This search looked for the pressure that gave KHf2AsO6 (Amm2) a density of 7.214 g/cm³, within 0.020 g/cm³. The density was calculated with PET-MAD-S 1.6+D3(BJ), using UPET. Calculations could be done only for the settings 0, 3, 6 and 9 GPa, and no values between or beyond these were available.

At 0 GPa, the first calculation gave 6.835 g/cm³. At this point the value was too low. From physics, pressure raises the density. Following this, 3 GPa was run next and gave 6.969 g/cm³. A straight line through the last two runs reached the target at about 8.5 GPa. The nearest available setting was 9 GPa, which gave 7.213 g/cm³. The result was within the tolerance, and the search ended here after three runs.